For W2SiC (R-3m), the pressure is adjusted until the Fermi velocity comes to 5.083 ×10⁵ m/s, within 0.005 ×10⁵ m/s. The Fermi velocity is calculated with PBE in VASP 6.6.1. Geometries were taken from an r2SCAN relaxation done beforehand. Runs are available only at 0, 1.5, 3 and 4.5 GPa.

Run one is at 0 GPa and gives 4.988 ×10⁵ m/s. The starting setting was the most extreme one available. Its value fell short of the target. Settings on the far side do not exist, so the search moved the other way. With 1.5 GPa, the value is 5.022 ×10⁵ m/s. A straight line through the last two results meets the target near 4.2 GPa. The run at 4.5 GPa gives 5.081 ×10⁵ m/s. This value lies close enough to the target of 5.083 ×10⁵ m/s. The search is complete.